In this exercise we search among 14 crystals that contain sodium for one whose elastic constant C33 is 183.91 GPa within 3.00 GPa. Each candidate is calculated in turn with PET-OMAD-S in UPET.

From earlier calculations we have the volume per atom for each candidate. These values are shown below.

```
candidate	structure	volume per atom (Å³)
BaNaAs	P-6m2	30.2
NaLaS2	R-3m	25.0
NaYO2	R-3m	13.7
Na2CuCl3	P-3m1	19.5
NaSrP	P-62m	24.7
Na2ZrMoO6	R3	12.1
NaCu4Se3	P4/mmm	17.7
NaTiS2	R-3m	17.5
NaInSe2	R-3m	23.8
Na2HCl	P4/mbm	18.1
Na2ZrWS4	P-6m2	18.1
NaYSe2	R-3m	25.0
Na2HgCl3	P-3m1	23.6
KNa2	P6_3/mmc	46.7
```

Earlier results for crystals that contain sodium show that volume per atom and elastic constant C33 mostly move in opposite directions, so that a larger volume per atom tends to go with a smaller value of elastic constant C33. We use this to guide the choice among the candidates.

1. We start with BaNaAs, for which the calculation gives 54.65 GPa.
2. The value lies below the target, so the next candidate should have a smaller volume per atom. We take Na2ZrMoO6, with 12.1 Å³, and obtain 182.85 GPa.

We have therefore found the crystal we were looking for, after two runs in total.